From 12 films with (10-10) faces, a crystal is to be identified whose surface energy is 0.93 J/m², within 0.10 J/m². The surface energy is obtained one candidate at a time from PET-OMAD-S calculations in UPET. The values of mean nearest-neighbour distance from earlier calculations are collected in the following table.

```
candidate	crystal structure	film	mean nearest-neighbour distance (Å)
PtSb(10-10)	NiAs type	14.6 Å	2.723
CuRhO2(10-10)	R-3m	3.5 Å	1.817
WAs(10-10)	wurtzite	10.5 Å	2.500
ZnPtSn2(10-10)	P-3m1	7.6 Å	2.619
NaSnSb(10-10)	P6_3mc	3.7 Å	2.864
InAs(10-10)	wurtzite	11.2 Å	2.607
HfTi2N3(10-10)	P-3m1	5.4 Å	1.952
ZnGeN2(10-10)	R-3m	3.5 Å	1.907
BP(10-10)	wurtzite	11.0 Å	1.909
AlN(10-10)	wurtzite	13.5 Å	1.852
ZrTiN2(10-10)	R-3m	5.4 Å	1.988
NiAs(10-10)	NiAs type	6.3 Å	2.350
```

The choice is guided by earlier results for films with (10-10) faces: where the mean nearest-neighbour distance is larger, the surface energy mostly takes a smaller value. The first candidate is AlN(10-10), whose surface energy comes out as 2.26 J/m². To lower the result, the search moves to a larger mean nearest-neighbour distance: NiAs(10-10), with 2.350 Å, gives 0.92 J/m². This crystal therefore satisfies the condition, and the search ends after two runs.